Calculations with MACE-MPA-0 in MACE 0.3.16 are used to find the biaxial strain in the (001) plane at which the mean nearest-neighbour distance of NbW3CN3 (Cm) comes to 2.155 Å, within 0.002 Å. Runs are possible at -3, -1.5, 0, +1.5 and +3 %, and not at any setting in between.

Starting at 0 %, the calculation gives 2.160 Å.

It is known that stretching a crystal usually moves its atoms apart. As the value obtained so far is too high, the search moves to −1.5 %, and the result there is 2.148 Å. Since the results for −1.5 % and 0 % bracket 2.155 Å but neither is within the tolerance, no available setting meets the target. The closest result, 2.160 Å, comes from 0 %. A linear estimate between the two puts the target at approximately −0.6 %.